The aim here is to find the strain along [11-20] under uniaxial stress that gives ZrTiN2 (R-3m) a volume per atom of 10.821 Å³, within 0.010 Å³. I ran the calculations with PBE in VASP. Runs can be done at -3.6, -2.4, -1.2 and 0 % and at no other setting.

I started at -2.4 %, which gave 10.758 Å³.

The current value is too low. Stretching a crystal usually gives it more volume, so I chose -1.2 % as the next setting. It gave 10.823 Å³.

Since this lies within the tolerance, no further runs were needed. The search took two runs in total.

Interpolating between the runs, I estimate that exactly 10.821 Å³ would be reached at about -1.24 %.